**Which of the crystals of three elements has the wanted volume per atom?**

Which of 14 crystals of three elements has a volume per atom of 20.73 Å³, within 0.40 Å³? We calculate the volume per atom for one candidate at a time with PBEsol in Quantum ESPRESSO.

Each candidate comes with a known mean atomic mass, as listed below.

| candidate | structure | mean atomic mass (u) |
|---|---|---|
| Al6CoNi3 | P3m1 | 40 |
| Mn2Ni3Pt3 | Pmmm | 109 |
| GaIn2N3 | Pm | 57 |
| La2AuPt | Amm2 | 167 |
| ScAlO3 | R3m | 24 |
| RuGe3O8 | Immm | 37 |
| IrSbS | Pca2_1 | 115 |
| MgCdF4 | P4/mmm | 35 |
| HgPt2Se3 | P-3m1 | 138 |
| Si3GeO8 | P3 | 24 |
| MgCO3 | R-3c | 17 |
| Ti2HgN2 | P4mm | 65 |
| ZrAgGe2 | P4/nmm | 86 |
| Ba4PtO6 | R-3c | 76 |

Earlier results for crystals of three elements show that those with a higher mean atomic mass mostly have a larger volume per atom, and we use this to guide the choice.

The first candidate is GaIn2N3, and its volume per atom comes out as 13.98 Å³.

The result is below the target, so we pick a crystal with a higher mean atomic mass. IrSbS, at 115 u, gives 18.25 Å³.

The straight line through the last two results meets the target at a mean atomic mass of about 149 u, so HgPt2Se3, with 138 u, comes next. It gives 20.66 Å³.

This is the crystal we were looking for, and the search ends here.